The search covers 10 crystals that contain hafnium, with the goal of a band gap of 5.687 eV to within 0.200 eV. Candidates are calculated one by one with WC as implemented in PySCF 2.15.1. Before these calculations, the structures had been relaxed with PBE. The mean atomic mass of each candidate is already known and is listed in the table below.

```
candidate         mean atomic mass (u)
HfC (P6_3/mmc)                   95.25
ZrHfO4 (P-4m2)                   55.62
HfGeO4 (Cmmm)                    52.52
ZrHfN2 (P-6m2)                   74.43
HfSiO4 (F-43m)                   45.10
HfSiGe2 (P-4m2)                  87.96
Zr2HfO6 (P-3m1)                  50.77
HfSnO4 (P-4m2)                   60.20
Cs2HfCl6 (Fm-3m)                 73.00
ZrHf3N4 (Cmmm)                   85.34
```

For crystals that contain hafnium, earlier results show a general trend: where the mean atomic mass is higher, the band gap is mostly smaller. This trend guides the choice.

For the first candidate, Cs2HfCl6, the calculated band gap is 4.189 eV. The result lies below the target, so the search turns to HfSnO4, whose mean atomic mass of 60.20 u is lower. Its calculated value is 1.695 eV. The value for HfSnO4 runs against the expected trend and lies further from the target. Other factors besides the mean atomic mass play a part, and the search continues. Because the last result is too low, the search moves to a crystal with a lower mean atomic mass, namely HfSiO4 (45.10 u). The result is 5.706 eV. Since this result is within the tolerance of the target value, the search among the candidates is complete.